## Share of Ba replaced by Ca as a control on the electronic permittivity of Ba3SrNb2O9 (P-3m1)

The task was to find the share of Ba replaced by Ca that brought the electronic permittivity of Ba3SrNb2O9 (P-3m1) to 4.184, within 0.030. Calculations were done with r2SCAN+D3(BJ) in the unnamed plane-wave code. The available runs covered 0, 33.3, 66.7 and 100 % and no other settings.

We started at 100 %, which gave 3.708. With the first run at one end of the range and its value too low, the remaining settings all lay on one side. We ran 66.7 % next and obtained 3.710. The change was in the right direction but too small, so we went on to 33.3 %, which gave 4.188. That result lay close enough to the target of 4.184, so no further runs were made.